The aim of this search is to find which of 15 point defects in crystals that contain nitrogen has a defect formation energy of 2.530 eV, within 0.200 eV. The defect formation energy is calculated with r2SCAN in VASP 6.6.1 for one candidate at a time.

Earlier calculations give the outward shift of the neighbours for each candidate, as shown in the following table.

```
candidate   crystal structure                                               defect  mean outward shift of neighbours (Å)
Ga5As3N2                 Imm2           As vacancy (site 1 of 2), cell of 29 atoms                                 −0.33
TaNb3N4                 P-6m2           Nb vacancy (site 2 of 2), cell of 31 atoms                                  0.05
TiNb7N8                  Pmm2            N vacancy (site 3 of 4), cell of 31 atoms                                  0.00
NaNO2                    Imm2                          N vacancy, cell of 31 atoms                                 −0.56
Ta2WMoN4                 P3m1           Ta vacancy (site 2 of 2), cell of 31 atoms                                  0.02
HfTi5N6                  P2/m            N vacancy (site 3 of 4), cell of 23 atoms                                  0.06
Zr3N2                    R-3c                          N vacancy, cell of 29 atoms                                  0.06
Si3Ge2SnN8                 Pm            N vacancy (site 6 of 8), cell of 27 atoms                                  0.07
ZrTiN                  Pmn2_1                         Ti vacancy, cell of 23 atoms                                  0.08
ZrNb3C2N2                P3m1  C vacancy (next to 3 Nb and 3 Zr), cell of 31 atoms                                  0.04
LiH2N                     I-4            H vacancy (site 2 of 2), cell of 31 atoms                                  0.04
Ga2PN                    P3m1           Ga vacancy (next to 4 N), cell of 31 atoms                                  0.23
ZrHf3N4                P4/mmm  N vacancy (next to 2 Hf and 4 Zr), cell of 31 atoms                                  0.00
RuMoN2               P6_3/mmc                          N vacancy, cell of 31 atoms                                 −0.04
TaNbCN                    R3m                  Ta-on-Nb antisite, cell of 28 atoms                                 −0.02
```

Earlier results for point defects in crystals that contain nitrogen indicate that a larger outward shift of the neighbours mostly goes together with a higher defect formation energy. The choice of candidates was based on this.

The first candidate is the Ga vacancy in Ga2PN, and its defect formation energy comes out as 4.647 eV. Since the result lies above the target, the next candidate should have a smaller outward shift of the neighbours. This is the N vacancy in RuMoN2, with −0.04 Å, and its calculation gives −0.077 eV. By a linear estimate from the last two runs, the target lies at an outward shift of the neighbours of about 0.11 Å. The calculation for the nearest remaining candidate, the Ti vacancy in ZrTiN with 0.08 Å, gives 3.770 eV. As this is above the target, the next candidate is the Ta-on-Nb antisite in TaNbCN, whose outward shift of the neighbours of −0.02 Å is smaller. Its calculation yields 0.143 eV. A straight line through the last two results puts the target at an outward shift of the neighbours of about 0.05 Å. Of the remaining candidates, the Nb vacancy in TaNb3N4 comes nearest, with 0.05 Å, and it gives 2.486 eV. This crystal therefore meets the target of 2.530 eV, and no further candidates need to be examined.